This section finds the biaxial strain in the (0001) plane giving ZrHfTiPb3O9 (P3m1) a volume per atom of 13.801 Å³, within 0.030 Å³, using PBEsol calculations in VASP. No runs are provided outside the set -1, 0, +1 and +2 %.

The first run, at 0 %, gives 13.570 Å³. Value so far: too low. Physically, stretching a crystal usually gives it more volume. The search therefore moves to +2 %, with the result 13.897 Å³. The last two runs, joined by a straight line, give an estimate of +1.4 %. At +1 %, the nearest setting available, the result is 13.732 Å³. The search ends without a match. The target 13.801 Å³ lies between the results for the adjacent settings +1 % and +2 %, and both are outside the tolerance. +1 % comes closest (13.732 Å³). A straight line between the two results gives about +1.4 %.

All runs, in chronological order:

| strain (%) | volume per atom (Å³) |
|---|---|
| 0 | 13.570 |
| 2 | 13.897 |
| 1 | 13.732 |